The search covers 10 crystals of space group P6/mmm. Target: an elastic constant C11 of 221.7 GPa, within 20.0 GPa. Each run is one r2SCAN calculation in GPAW for one candidate. Each candidate's mean nearest-neighbour distance has been calculated before. The values are listed below.

```
candidate  mean nearest-neighbour distance (Å)
ScB2                                     2.053
Li2Zn                                    2.564
Ti                                       2.698
SrGa2                                    2.819
MnB2                                     1.921
Ta                                       2.716
NbB2                                     2.008
HfB2                                     2.046
MoB2                                     1.965
VB2                                      1.916
```

Earlier results for crystals of space group P6/mmm show that a larger mean nearest-neighbour distance mostly goes with a lower elastic constant C11. This guides the choice.

The first candidate is HfB2. Its elastic constant C11 comes out at 621.7 GPa. This is too high. So the next crystal should have a larger mean nearest-neighbour distance. We take Ti, with mean nearest-neighbour distance 2.698 Å. It gives 213.9 GPa. The result is within the tolerance of the target. We have found the crystal.